In this example we search 8 crystals that contain copper for one with a formation energy of -1.8702 eV/atom, within 0.0700 eV/atom. Each candidate's formation energy is calculated in turn with PBEsol in GPAW. Earlier calculations give the mean nearest-neighbour distance for every candidate, as shown here.

```
candidate,structure,mean nearest-neighbour distance (Å)
Al3Cu,Cmmm,2.72
Al5Cu4Ag3,Cmm2,2.53
LiNi3Cu3Sn,Amm2,2.51
CuScO2,P4/mmm,2.03
Co3NiCu3Ag,P-6m2,2.49
LaCu2Si,R-3m,2.56
Cu3Se2,P-42_1m,2.42
ZrCu2WO6,R-3,1.96
```

We can use earlier results for crystals that contain copper here: those with a larger mean nearest-neighbour distance mostly have a higher formation energy, so this guides the choice.

1. We begin with Al5Cu4Ag3, which gives a formation energy of -0.0610 eV/atom.
2. Since the value is too high, we look for a smaller mean nearest-neighbour distance. ZrCu2WO6 has 1.96 Å, and its result is -1.9404 eV/atom.
3. If we draw a straight line through the last two results, the target falls at a mean nearest-neighbour distance of roughly 1.98 Å. The closest remaining candidate is CuScO2 (2.03 Å), which gives -1.8757 eV/atom.

That falls within the tolerance, so the search among the crystals is complete.